# Search for a target density among crystals that contain nickel

Which of 11 crystals that contain nickel has a density of 7.8 g/cm³, within 0.3 g/cm³? The density is calculated for one candidate at a time with r2SCAN in the unnamed code.

The candidates, with their known mean atomic mass:

| candidate | mean atomic mass (u) |
|---|---|
| NiAgIr2 (P4/mmm) | 138 |
| La2GaNi8Cu (P-6m2) | 73 |
| Fe2Co3Ni2Pt (Pmmm) | 75 |
| NiCu2 (Cmcm) | 62 |
| La2Ga5In5Ni (I-4m2) | 97 |
| Ta8Ni3Pt (I4/m) | 152 |
| NiWO4 (P2/c) | 51 |
| LaNi2 (cubic Laves) | 85 |
| Fe4Ni (R-3m) | 56 |
| CoNiSn2 (Pmma) | 89 |
| Ti4CoNi2IrSi4 (Pm) | 56 |

Candidates are selected according to a trend among crystals that contain nickel: earlier results show that a higher mean atomic mass mostly goes with a higher density. The first calculation, of La2GaNi8Cu, yields 8.4 g/cm³. The value is too high. NiCu2 is calculated next, because its mean atomic mass of 62 u is lower. The result is 9.3 g/cm³. With NiCu2 the result moved away from the target, so mean atomic mass is an imperfect guide. To lower the result, NiWO4, with a lower mean atomic mass of 51 u, is calculated next: 8.0 g/cm³. This meets the target of 7.8 g/cm³ within the tolerance, so the crystal is the one looked for.